Which of these 8 crystals that contain indium has a band gap of 2.4 eV, within 0.1 eV? The band gap is calculated with HSE06 in VASP 6.6.1, one candidate at a time. All calculations start from structures that had already been relaxed with PBEsol.

To guide the choice, the mean atomic mass is known for all candidates:

```
candidate     structure  mean atomic mass (u)
AlGa2InSb4         Pmm2                    96
InF3               R-3c                    43
InP             WC type                    73
Al3Ga2InP2N4         Cm                    38
ScIn3N4           Pm-3m                    56
Al4InSb2As3         R3m                    69
AlIn5As6          P-4m2                    88
GaIn4Sb5           Imm2                   114
```

As a guide, earlier results show that crystals that contain indium with a higher mean atomic mass mostly have a smaller band gap.

First up is AlIn5As6, with a result of 0.8 eV.

That is too low, so the next candidate has a lower mean atomic mass: Al4InSb2As3, with 69 u. It gives 1.2 eV.

That is below the target. Next comes ScIn3N4, with a lower mean atomic mass of 56 u, and it gives 1.3 eV.

Too low. Moving to a lower mean atomic mass, the next choice is InF3 (43 u), which yields 6.4 eV.

Here the search comes to an end. Going by the rule that guided it and the results in hand, the crystal being sought would have a mean atomic mass between 43 u and 56 u. None of the candidates still untried falls there. For reference, the closest result was 1.3 eV, obtained for ScIn3N4.